Among 10 crystals of space group P-3m1 that contain silicon, I searched for one with a formation energy of -0.443 eV/atom, to within 0.020 eV/atom, calculating candidates one by one with PBE in VASP.

For reference, here is the mean nearest-neighbour distance of every candidate from earlier calculations.

| candidate | mean nearest-neighbour distance (Å) |
|---|---|
| ZnIr2Si2 | 2.42 |
| EuAl2Si2 | 2.63 |
| FeNi3Si2 | 2.34 |
| ZrHfAl2Si2 | 2.69 |
| Rb2PtSi2 | 2.73 |
| Co2NiSi3 | 2.40 |
| Ni3PtSi2 | 2.39 |
| Zr3Mo3Si2C4 | 2.28 |
| SrAl2Si2 | 2.66 |
| HfMnIn2Si2 | 2.79 |

In earlier results for crystals of space group P-3m1 that contain silicon, the mean nearest-neighbour distance and the formation energy mostly rise together, with a larger mean nearest-neighbour distance usually meaning a higher formation energy. This guides my choice.

The first run, on Zr3Mo3Si2C4, gives -0.495 eV/atom.

To bring the value up I go to a larger mean nearest-neighbour distance: FeNi3Si2 at 2.34 Å gives -0.439 eV/atom.

The result for FeNi3Si2 is -0.439 eV/atom, which meets the target. In total I made two runs.